SiC (P3m1): adjusting pressure to obtain a required lattice parameter a

The lattice parameter a of SiC (P3m1) is to be brought to 3.0556 Å, within 0.0030 Å, by adjusting the pressure. All runs use r2SCAN in VASP. The runs were restricted to 0, 5, 10 and 15 GPa, and no other settings can be evaluated.

The search begins at 10 GPa, which gives 3.0361 Å. At this stage the result is too low. It is known that pressure usually shortens the lattice parameters. The search therefore moves to 0 GPa, where the value is 3.0773 Å. The straight line through the previous two results meets the target at about 5.3 GPa. Taking the nearest available setting, 5 GPa, the value obtained is 3.0558 Å. This meets the target within the tolerance. The search concludes after three runs.